Question: at which biaxial strain in the (001) plane does the density of ZnCd2HgS4 (Pm) reach 5.640 g/cm³, within 0.020 g/cm³? Calculations with PBEsol in VASP answer it. Runs are available only at -3, -1.5, 0, +1.5 and +3 %.

Run 1 at 0 % gives 5.475 g/cm³. The value is too low, and stretching a crystal usually lowers its density. So -1.5 % comes next. It gives 5.552 g/cm³. A linear estimate from the last two runs puts the target at about -3.2 %. The next run is at -3 %, the nearest setting. Result: 5.631 g/cm³. This meets the target of 5.640 g/cm³. No further runs.